Which of 12 crystals of two elements has a Debye temperature of 650.8 K, within 10.0 K? I calculate the Debye temperature one candidate at a time with PET-OMat-S in UPET 0.3.1.

The mean atomic mass is already known for each candidate, as listed below.

| candidate | mean atomic mass (u) |
|---|---|
| Si3Ge (R3m) | 39.22 |
| Ta2Re3 (R-3m) | 184.11 |
| Co3Ag (Pmmm) | 71.17 |
| Hf5Se4 (I4/m) | 134.26 |
| HfO2 (P2_1/c) | 70.16 |
| CuRu3 (Pmm2) | 91.69 |
| RuW (P4/mmm) | 142.45 |
| InBi (NiAs type) | 161.90 |
| NiRu2 (P-62m) | 86.94 |
| VCo2 (Immm) | 56.27 |
| Si7C (P-4m2) | 26.08 |
| Pd3Pt5 (I4/mmm) | 161.83 |

Guide for the choice: in earlier results for crystals of two elements, crystals with a higher mean atomic mass have mostly had a lower Debye temperature. Starting with CuRu3, I obtain 440.8 K. That is too low, so I turn to a crystal with a lower mean atomic mass: Si7C, at 26.08 u. It gives 652.6 K. This is the crystal I was looking for, so the search ends here.